Target: a mean nearest-neighbour distance of 1.9366 Å for ScGaN2 (R3m), to within 0.0010 Å, by varying the thickness of a film with (11-20) faces. Calculations were done with MACE-MPA-0 in MACE. Only 5, 6.6, 8.3 and 9.9 Å can be used as settings for the runs.

Starting at 8.3 Å, we obtain 1.9603 Å.
That is too high, and one run does not show which way to go, so we tried 6.6 Å next, which gives 1.9391 Å.
The change was in the right direction but too small, so the next run is at 5 Å, giving 1.9367 Å.
That is within the tolerance of the target, so the search stops here.